**Finding a crystal of chosen mean nearest-neighbour distance among crystals of space group Pmmm**

Calculations with PBE in SIESTA are run on one candidate at a time to find which of 10 crystals of space group Pmmm has a mean nearest-neighbour distance of 2.4354 Å, within 0.0100 Å. The candidates are listed below with their mean atomic mass, which is already known.

```
candidate,mean atomic mass (u)
Al7Co4Pt,52
Al6Cu5Pt,56
NiCu7Ag2Pt2,92
MnCoNiPt,92
Hf2TiNbSi4,76
MnFeCo2Ni2Pd2,70
CdFeO2,50
LiLaGeP2,56
LiLaCdP2,64
NiPtIrRu,137
```

The choice is guided by earlier results for crystals of space group Pmmm: where the mean atomic mass is higher, the mean nearest-neighbour distance is mostly larger too.

Starting with NiCu7Ag2Pt2, the calculated mean nearest-neighbour distance is 2.6020 Å.

As the value is above the target, LiLaGeP2 is chosen next for its lower mean atomic mass of 56 u. It yields 2.6557 Å.

LiLaGeP2 runs against the expected trend and moves away from the target. Other factors besides the mean atomic mass play a part. The search continues. As the value is above the target, CdFeO2 is chosen next for its lower mean atomic mass of 50 u. It yields 2.2903 Å.

A straight line through the last two results puts the target at a mean atomic mass of about 52 u. Of those left, Al7Co4Pt comes nearest (52 u) and gives 2.4389 Å.

The result is close enough to the target, and the search among crystals stops here.